We look for a crystal among 14 crystals of three elements whose Young's modulus is 151.18 GPa, to within 9.00 GPa. Each candidate is calculated in turn with PET-MAD-S 1.6+D3(BJ), using UPET 0.3.1. For each candidate, the volume per atom is already known from previous calculations. The values are:

| candidate | structure | volume per atom (Å³) |
|---|---|---|
| BaSrBi | Imm2 | 41.0 |
| Zn2TeSe | P3m1 | 25.2 |
| Al5AsN4 | I-4 | 12.2 |
| LiHgP | half-Heusler | 18.5 |
| Ag4I3Cl | Pm-3m | 26.7 |
| NaAgSe | P4/nmm | 22.8 |
| MgCdI4 | P2_1/m | 40.2 |
| In2SeS | R3m | 27.7 |
| Zn2SeS | P-4m2 | 20.8 |
| Cd6SeS5 | P3m1 | 25.5 |
| Nb4As3P | C2 | 16.9 |
| TiSnS4 | P3m1 | 21.3 |
| AsPTe3 | P2/m | 26.8 |
| Zr2Br5Cl3 | P1 | 30.6 |

In earlier results for crystals of three elements, crystals with a larger volume per atom were mostly found to have a lower Young's modulus. This is taken into account when selecting the next candidate. Starting with Cd6SeS5, we obtain a Young's modulus of 39.04 GPa. To bring the value up, we go to a smaller volume per atom. The candidate Nb4As3P, at 16.9 Å³, gives 239.00 GPa. Following a straight line through the last two results, the target should lie near a volume per atom of 20.7 Å³. The closest remaining candidate, Zn2SeS at 20.8 Å³, gives 83.53 GPa. A straight line through the last two results places the target at a volume per atom of about 19.1 Å³. The closest remaining candidate is LiHgP (18.5 Å³), which gives 84.82 GPa. According to the search rule and the results of the four runs made so far, the wanted volume per atom lies between 16.9 Å³ and 18.5 Å³. None of the crystals not yet tried lies in that range. The search therefore ends without a match, the closest result being that of LiHgP at 84.82 GPa.